Crystals that contain boron: picking a crystal by its density

The search covers 10 crystals that contain boron. The goal is a density of 7.358 g/cm³ within 0.200 g/cm³, calculated for each candidate in turn with PBEsol in VASP. You start from the known mean atomic masses of the candidates, listed below.

| candidate | structure | mean atomic mass (u) |
|---|---|---|
| AlB5Sb6 | Cm | 67.63 |
| MnB | Pnma | 32.87 |
| AlBSbN | P3m1 | 43.39 |
| CaZrPt6B | P4mm | 145.84 |
| FeMoB2 | Pmc2_1 | 43.35 |
| Al2BSbP2 | P3m1 | 41.41 |
| LaNi3B4O12 | R32 | 27.51 |
| Al6GaBN8 | Pm | 22.16 |
| YGa4BN6 | P3m1 | 38.55 |
| Ti6Ga2B | P-62m | 48.61 |

Among crystals that contain boron, those with a higher mean atomic mass mostly have a higher density in earlier results, and this guides our choice.

The first candidate is CaZrPt6B, and its density comes out as 15.434 g/cm³. To bring the value down, you take Ti6Ga2B, with a lower mean atomic mass (48.61 u), and obtain 5.418 g/cm³. A linear estimate from the last two results points to a mean atomic mass near 67.44 u. The closest remaining candidate is AlB5Sb6 (67.63 u), which yields 5.724 g/cm³. The search ends here without a match. The results so far and the rule that guides the search place the mean atomic mass of the wanted crystal between 67.63 u and 145.84 u, but none of the untried candidates lies in that range. The closest result is that of AlB5Sb6, at 5.724 g/cm³.